This section searches 14 crystals that contain nitrogen for a minimum direct gap of 1.3 eV within 0.1 eV, calculating one candidate after another with PBEsol in VASP.

The table lists the mean nearest-neighbour distance of each candidate as obtained in earlier calculations.

<table>
<tr><th>candidate</th><th>structure</th><th>mean nearest-neighbour distance (Å)</th></tr>
<tr><td>Ga2BiN3</td><td>Cm</td><td>2.00</td></tr>
<tr><td>Y2Al3GaN6</td><td>Cm</td><td>1.95</td></tr>
<tr><td>YAl2In2N5</td><td>I-4m2</td><td>2.03</td></tr>
<tr><td>InAlN2</td><td>P-6m2</td><td>2.05</td></tr>
<tr><td>YSc2GaN4</td><td>Cmmm</td><td>2.22</td></tr>
<tr><td>TiSiGeN4</td><td>Pm</td><td>1.80</td></tr>
<tr><td>ScAl2B3N6</td><td>P31m</td><td>1.65</td></tr>
<tr><td>Li2SiN2</td><td>I4/mmm</td><td>1.79</td></tr>
<tr><td>NaLi3H8N4</td><td>I-4</td><td>1.32</td></tr>
<tr><td>Ga2InBN4</td><td>Pm</td><td>1.78</td></tr>
<tr><td>CaNbNO2</td><td>P4mm</td><td>2.00</td></tr>
<tr><td>Al5In2N7</td><td>I-4m2</td><td>1.94</td></tr>
<tr><td>AlB4As4N</td><td>R3m</td><td>1.95</td></tr>
<tr><td>Ti3Si3N8</td><td>P-6</td><td>1.79</td></tr>
</table>

The choice is guided by earlier results for crystals that contain nitrogen, in which a larger mean nearest-neighbour distance was mostly accompanied by a smaller minimum direct gap.

The first candidate is ScAl2B3N6, with a minimum direct gap of 3.6 eV. The value is above the target, which calls for a larger mean nearest-neighbour distance. YSc2GaN4, at 2.22 Å, gives 0.4 eV. A straight line through the last two results puts the target at a mean nearest-neighbour distance of about 2.06 Å. Of the crystals left, InAlN2 comes nearest, with 2.05 Å, and gives 1.3 eV. With this result the crystal matches the target of 1.3 eV within the tolerance, and the search stops.